Target mean nearest-neighbour distance of Zn3Ga (Immm): search over the biaxial strain in the (001) plane

This search seeks the biaxial strain in the (001) plane for which the mean nearest-neighbour distance of Zn3Ga (Immm) equals 2.6018 Å within 0.0040 Å. All runs are MACE-MPA-0 calculations in MACE. Only the settings -1, 0, +1 and +2 % are available for calculation.

Run 1 is at 0 % and gives 2.6259 Å. The last result was too high. The relevant physical fact is that stretching a crystal usually moves its atoms apart. Accordingly, -1 % was chosen next. This run gave 2.5995 Å. The target is met at -1 %, with 2.5995 Å. In total, two runs were made. Interpolating between the runs, the exact target of 2.6018 Å lies at about -0.91 %.